At which pressure does the bulk modulus of TiAl (P4/mmm) reach 124.74 GPa, within 1.00 GPa? Calculations with PET-OMAD-S in UPET 0.3.1 answer this. Runs could be performed at 0, 2, 4, 6 and 8 GPa and at no other settings.

The first run, at 0 GPa, gives 106.87 GPa.

With the first run placed at the extreme end of the range and its result too low, the search could only move in one direction. 4 GPa was therefore tried next, giving 124.69 GPa. That result is within the tolerance, and no further runs were needed.